**Finding the biaxial strain in the (111) plane that gives BaSnO3 (cubic perovskite) a chosen strain normal to the plane**

We want the biaxial strain in the (111) plane that brings the strain normal to the plane of BaSnO3 (cubic perovskite) to -0.84 %, to within 0.10 %. Calculations with rigid-ion Morse in LAMMPS 22 Jul 2025 are used to find it. In this workflow the setting can take the values -2, -1, +1 and +2 % and nothing in between.

Our first setting is +2 %. The result is -1.21 %.

The next run uses +1 %. It was chosen because the value so far is too low and because a crystal that is stretched in a plane usually gets thinner across it. The result is -0.62 %.

The workflow stops here and reports that no setting reaches the target. The target of -0.84 % lies between the results of the adjacent settings +1 % and +2 %, and neither is within the tolerance. Of the two, +1 % is closer, giving -0.62 %. A linear estimate between them suggests about +1.4 %.